**Adjusting the pressure to set the Fermi velocity of HfNbN2 (P-6m2)**

The question here is at which pressure the Fermi velocity of HfNbN2 (P-6m2) reaches 4.80 ×10⁵ m/s, within 0.01 ×10⁵ m/s. We answer it with LDA calculations in FLEUR MaX-R8.1. All structures used here were first relaxed with PBEsol. The choice is limited to 0, 5, 10 and 15 GPa. Runs at other settings are not possible.

The first run, at 0 GPa, gives 4.72 ×10⁵ m/s. Since the first run, at the very edge of the range, fell short of the target, the search could only move one way. The run at 10 GPa followed and returned 4.88 ×10⁵ m/s.

Drawing a straight line through the last two results, we expect the target at about 5.0 GPa. The nearest setting we can use is 5 GPa, and it gives 4.80 ×10⁵ m/s. That is within tolerance: 5 GPa gives 4.80 ×10⁵ m/s, against a target of 4.80 ×10⁵ m/s.

Below, the same runs are set out in a single table, in the order in which they were carried out.

```
pressure (GPa)  mean Fermi velocity (×10⁵ m/s)
0                                         4.72
10                                        4.88
5                                         4.80
```